# Looking for the strain along [001] under uniaxial stress that gives Al2InSbAs2 (Imm2) the wanted minimum direct gap

Looking for the strain along [001] under uniaxial stress that puts the minimum direct gap of Al2InSbAs2 (Imm2) at 0.953 eV to within 0.006 eV, using r2SCAN+D3(BJ) calculations in GPAW 26.7.0. The crystal structures were relaxed beforehand with r2SCAN. The available settings are limited to -3, -2, -1 and 0 %, and the answer must be sought among these.

Starting point 0 %, result 0.903 eV. Since the first run already used an extreme setting and its value was too low, the search can only move one way. -1 % is next and gives 0.936 eV. Right direction, not far enough yet. Next is -2 %: 0.964 eV. This search ends without a match. The target, 0.953 eV, lies between the results of the neighbouring settings -2 % and -1 %, and neither is close enough. -2 % comes nearest, giving 0.964 eV. A linear estimate puts 0.953 eV at roughly -1.6 %.